**Which pressure gives Al2Ga2Sb3P (Amm2) the lattice parameter c I want**

Goal: a lattice parameter c of 12.1014 Å for Al2Ga2Sb3P (Amm2), within 0.0050 Å, by adjusting the pressure. Calculations: PW91, SIESTA. Runs are possible at 0, 0.5, 1 and 1.5 GPa and at no other settings.

Starting at 0 GPa, I get 12.1380 Å. The result so far is too high. Since pressure usually shortens the lattice parameters, I moved to 1 GPa, which gives 12.0639 Å. A straight line through the last two runs reaches the target at about 0.49 GPa. The nearest setting available is 0.5 GPa, which gives 12.1014 Å. This lies within the tolerance, which ends the search after three runs.

Here are all the runs described above, in the order I made them.

| pressure (GPa) | c (Å) |
|---|---|
| 0 | 12.1380 |
| 1 | 12.0639 |
| 0.5 | 12.1014 |